The volume per atom of AlNi2As (Pmn2_1) depends on the biaxial strain in the (001) plane. We look for the biaxial strain in the (001) plane at which it equals 13.47 Å³, within 0.01 Å³. All runs use PBE in VASP. Only the settings -0.8, 0, +0.8 and +1.6 % are available for the calculations.

At 0 %, the calculation gives 13.56 Å³. Physics helps here: stretching a crystal usually gives it more volume. The current value is too high. So we move to -0.8 %. Its result is 13.47 Å³. That is close enough to 13.47 Å³. No further run is needed.